For ZrHfO4 (single layer), the strain along the line at right angles to a shortest lattice vector under uniaxial stress giving a minimum optical phonon frequency of 59.11 cm⁻¹, with a tolerance of 0.80 cm⁻¹, was searched for. The calculations were carried out at the PBEsol level using VASP 6.6.1. Calculations can be performed only at the following settings: -1, 0, +1 and +2 %.

At 0 %, a value of 65.64 cm⁻¹ was obtained in the first run. With the value above the target and only one run available, a second point was required. At +2 %, 74.96 cm⁻¹ was obtained.

According to a straight line through the last two runs, the target lies at about −1.4 %. The closest setting available, −1 %, gave 59.37 cm⁻¹. The target of 59.11 cm⁻¹ is thus met within the tolerance, and the search is ended after three runs.